Which of the crystals that contain silicon has the effective hole mass we want

Finding which of the 9 crystals that contain silicon has an effective hole mass of 0.46 mₑ, within 0.03 mₑ, meant calculating the candidates one after the other, which I did with TASK in GPAW. I should add that the structures used here had already been relaxed with HSE06.

Earlier calculations give the band gap for every candidate, and I have collected these in the following table.

| candidate | band gap (eV) |
|---|---|
| SrAu2SiS4 (I222) | 2.486 |
| SiGe (P-6m2) | 1.004 |
| Au2SiPbS4 (I222) | 2.688 |
| ZrSiGeSnO8 (I-4m2) | 4.688 |
| SiC (zinc blende) | 1.974 |
| MgMnCu4Si2S8 (Pm) | 2.210 |
| CdCuAgSiTe4 (I-4) | 1.126 |
| CdSiP2 (I-42d) | 2.112 |
| CaAu2SiS4 (I222) | 2.698 |

For crystals that contain silicon, earlier results show the band gap and effective hole mass mostly rise together: where the band gap is larger, the effective hole mass is mostly larger as well. That guided the choice. I started with SrAu2SiS4, whose effective hole mass came out at 0.66 mₑ. That is too high, so next I took a crystal with a smaller band gap: MgMnCu4Si2S8, whose band gap is 2.210 eV. It gave 1.02 mₑ. The rule of thumb failed for MgMnCu4Si2S8, whose result lay further from the target, so the band gap alone does not settle it. The search continued from that point. To bring the value down, the next candidate needed a smaller band gap, so I took CdCuAgSiTe4 (1.126 eV), which gave 0.29 mₑ. This was too low, which called for a larger band gap. I chose SiC at 1.974 eV, and the result was 0.46 mₑ. That matches 0.46 mₑ, so this crystal is the one the search was after.